## Worked exercise: finding the pressure that gives Ta4VC5 (C2/m) a chosen density

Exercise: find the pressure for which the density of Ta4VC5 (C2/m) equals 13.284 g/cm³ to within 0.020 g/cm³. We use PBE, as implemented in CP2K. Only the settings 0, 3, 6 and 9 GPa are available for the calculations.

A first calculation at 0 GPa yields 12.922 g/cm³. Physics helps here: pressure raises the density. The current value is too low. So we move to 3 GPa. Its result is 13.043 g/cm³.

The linear estimate is 9.0 GPa. Of the available settings, 9 GPa is nearest. It yields 13.279 g/cm³. The result agrees with the target 13.284 g/cm³ within the tolerance. We stop after three runs.